Finding the pressure that gives Ta2Re2Te7Se (P3m1) a target volume per atom

At what pressure does the volume per atom of Ta2Re2Te7Se (P3m1) reach 24.57 Å³, within 0.10 Å³? We answer this with rVV10 calculations in the unnamed code. We can carry out calculations at 0, 1.5, 3 and 4.5 GPa, and at no other settings.

The first run, at 3 GPa, gives 25.16 Å³. Because pressure lowers the volume per atom, a result that is too high calls for a move towards 4.5 GPa. That run gives 24.55 Å³. This is close enough to 24.57 Å³, and the search ends after two runs. An interpolation puts exactly 24.57 Å³ at about 4.45 GPa.